## Screening crystals that contain potassium for a target maximum zone-centre phonon frequency without LO shift

Aim: find among 13 crystals that contain potassium one whose maximum zone-centre phonon frequency without LO shift is 501.18 cm⁻¹, within 20.00 cm⁻¹. Candidates are run one by one with PET-OMat-S in UPET. From earlier work, the volume per atom of each candidate is as follows.

| candidate | volume per atom (Å³) |
|---|---|
| KSbN2O8 (R-3) | 12.320 |
| K5AgSe3 (P-62m) | 37.794 |
| K2HfMoO6 (P4/mmm) | 13.389 |
| K3VBi2O9 (P4/mmm) | 14.517 |
| K3Co2Cl7 (I4/mmm) | 25.558 |
| K2CoAgF6 (Fm-3m) | 15.377 |
| KScAl2Au2 (Cm) | 22.270 |
| KNaNbSe2 (P3m1) | 27.380 |
| K5LiSe3 (P-62m) | 36.429 |
| KBaAl2Au2 (Cm) | 26.861 |
| KVCuN2 (P-4m2) | 15.559 |
| K3Na3Cu6As4 (Cm) | 22.831 |
| KVSO2 (P4mm) | 17.502 |

Earlier results for crystals that contain potassium show that those with a larger volume per atom mostly have a lower maximum zone-centre phonon frequency without LO shift, which guides the choice here. The first candidate is KSbN2O8, and its maximum zone-centre phonon frequency without LO shift comes out as 1319.19 cm⁻¹. That is too high, so a crystal with a larger volume per atom is next: K5AgSe3, whose volume per atom is 37.794 Å³. It gives 159.69 cm⁻¹. Linear estimate from the last two results: a volume per atom of about 30.292 Å³. The closest remaining candidate is KNaNbSe2, at 27.380 Å³, which gives 249.58 cm⁻¹. Too low. Moving to a smaller volume per atom, we try KScAl2Au2 (22.270 Å³), which gives 322.45 cm⁻¹. The value falls short, so we pick KVSO2, with a smaller volume per atom of 17.502 Å³. Result: 511.26 cm⁻¹. This is the crystal we were looking for, so the search stops here.